We have 9 crystals of space group P-42m that contain sulfur and want the one with a maximum zone-centre phonon frequency without LO shift of 304.5 cm⁻¹, allowing 10.0 cm⁻¹. The maximum zone-centre phonon frequency without LO shift is calculated with PBEsol in VASP for one candidate at a time. From earlier calculations we already know the mean nearest-neighbour distance of every candidate. Here they are:

```
candidate	mean nearest-neighbour distance (Å)
ZrHf2TiS8	2.446
Zn4TeSe2S	2.412
Cd4Te2SeS	2.634
Zn4Te2SeS	2.443
Hg4Te2SeS	2.656
Li8SO3	1.826
Hg4TeSe2S	2.629
Mg4Te2SeS	2.573
Li2VCuS4	2.246
```

For crystals of space group P-42m that contain sulfur, a larger mean nearest-neighbour distance mostly goes with a lower maximum zone-centre phonon frequency without LO shift, according to earlier results. This helps us decide which candidate to try.

Our first run is for Li2VCuS4, which gives 499.0 cm⁻¹.

Too high. Next is Mg4Te2SeS, whose mean nearest-neighbour distance is larger, at 2.573 Å. Its result is 306.8 cm⁻¹.

That is close enough to the target of 304.5 cm⁻¹, so the search ends with this crystal after two runs.